Density of Zr6FeTe2 (P-62m) as a function of strain along [1-100] under uniaxial stress

At which strain along [1-100] under uniaxial stress does the density of Zr6FeTe2 (P-62m) reach 7.78 g/cm³, within 0.01 g/cm³? This is determined by calculations with PBEsol in VASP. No settings other than -3, -1.5, 0, +1.5 and +3 % were considered in the calculations.

The first run, at +1.5 %, gives 7.68 g/cm³.

The next run used −1.5 %, which gave 7.78 g/cm³. This setting was chosen on the side indicated by physics, since stretching a crystal usually lowers its density and the preceding value was too low.

The deviation from the target is within the tolerance. The search was therefore closed.